This search aims to find the biaxial strain in the (001) plane at which In2SiGeO7 (Cm) attains a band gap of 2.45 eV, to within 0.01 eV, using PBE+rVV10L calculations in VASP. The calculations start from structures that had already been relaxed with PBEsol. Because the runs could be performed only at -3, -2, -1 and 0 %, the search for the wanted value is restricted to these settings.

The search opens with a run at −1 %, which gives 2.49 eV. Since the value is too high and one point gives no direction, we try −2 % next, which yields 2.52 eV.

Drawing a straight line through the last two results places the target near +0.3 %. The run at 0 %, the nearest possible setting, gives 2.45 eV. This meets the target of 2.45 eV within the tolerance, and the search stops.